Tuning the density of Cu4BiAs3S4 (Pm) by biaxial strain in the (001) plane

At which biaxial strain in the (001) plane does Cu4BiAs3S4 (Pm) have a density of 5.604 g/cm³? Tolerance 0.009 g/cm³. Runs use PBEsol in VASP. Settings are limited to -1.6, -0.8, 0, +0.8 and +1.6 %. Other values cannot be run.

Run 1, at 0 %, gives 5.646 g/cm³. The result is too high. From physics, stretching a crystal usually lowers its density. So the search goes to +0.8 %. It gives 5.598 g/cm³. This is within the tolerance of the target. The search ends. Interpolating between runs, exactly 5.604 g/cm³ would come at about +0.700 %.